**Target strain normal to the plane of Ti2Ni2SiGe (P2_1/m): scan in biaxial strain in the (010) plane**

At which biaxial strain in the (010) plane does Ti2Ni2SiGe (P2_1/m) reach a strain normal to the plane of -0.4 %, within 0.1 %? This is determined by calculations with LDA in CP2K 2026.2. Calculations are available only at -1, -0.5, +0.5 and +1 %.

At -0.5 %, the first calculation yields 0.5 %. +1 % is chosen next. The value so far is too high, and a crystal that is stretched in a plane usually gets thinner across it. The run with +1 % gives -1.0 %. From the last two points, a straight line predicts the target at about +0.40 %. Running at +0.5 %, the nearest available value, gives -0.5 %. That lies within the tolerance, so no further runs are made.